Among 10 silver-doped crystals, we look for one with a change in volume per atom of -3.2 %, within 0.1 %, calculating each candidate separately with PBE in VASP.

Earlier calculations give the distance to the site's neighbours for every candidate, as shown in the table.

```
candidate   crystal structure                                                                defect  mean distance to neighbours (Å)
Co                        fcc                                            Ag-doped, cell of 27 atoms                             2.58
Al2NiRu                P4/mmm                                            Ag-doped, cell of 32 atoms                             2.78
NiSi                     Pnma                                            Ag-doped, cell of 32 atoms                             2.60
Zr2Pt2SiGe                R3m                                            Ag-doped, cell of 24 atoms                             2.70
MgZnO2                   P3m1  Ag-doped, +0.8% biaxial strain in the (0001) plane, cell of 36 atoms                             2.24
MgAl2C2                 P-3m1                                            Ag-doped, cell of 45 atoms                             2.70
SnPb5Se6                 P2/m                                            Ag-doped, cell of 24 atoms                             2.95
IrRu                     R-3m                                            Ag-doped, cell of 32 atoms                             2.76
Mg4P2Se                P4/mmm                                            Ag-doped, cell of 28 atoms                             2.74
SrTi2PbO6                I4mm                                            Ag-doped, cell of 40 atoms                             2.65
```

Earlier results for silver-doped crystals show that those with a larger distance to the site's neighbours mostly have a smaller change in volume per atom. This guides the choice of candidates.

First in line is Ag-doped NiSi, with a calculated value of 2.5 %. Since the value is too high, we turn to Ag-doped SnPb5Se6, with a larger distance to the site's neighbours of 2.95 Å. The result is -3.2 %. That matches the target of -3.2 %, so this is the crystal that was sought.